In this section, the pressure was sought at which the change in volume per atom of MgZnSe2 (R3m) reached −6.9 % to within 0.3 %. The runs were made with PET-OMAD-S in UPET. Only the settings 1.5, 3, 4.5 and 6 GPa were open to calculation.

The search began at 1.5 GPa, where the value came out at −2.7 %. The first run used the extreme setting at one end of the available range, and its value was already too high. Only settings on one side of it could therefore bring the value down, and the next run used 3 GPa, which gave −5.0 %. A linear estimate from the last two runs placed the target near 4.2 GPa. The run was made at the nearest available setting, 4.5 GPa, and gave −7.0 %. It fell within the tolerance, so the search stopped at this point.